We want to find the number of layers at which SnSe2 (CdI2 type) has a band gap of 2.09 eV, give or take 0.01 eV. To find it, we run PBE0@PBE calculations in GPAW 26.7.0. The structures used here come from an earlier relaxation with PBE+D3(BJ). The available settings are limited to 1, 2, 3 and 5 layers.

We start at 3 layers and get 1.90 eV. That is too low, and a single run doesn't tell us which way to go, so a second run is made at 5 layers. It gives 1.79 eV. The last step went the wrong way, so we try 2 layers, on the other side. It gives 1.93 eV. The last step went the right way but not far enough, so we go on to 1 layer. It gives 2.08 eV. That is within the tolerance, so the search ends here.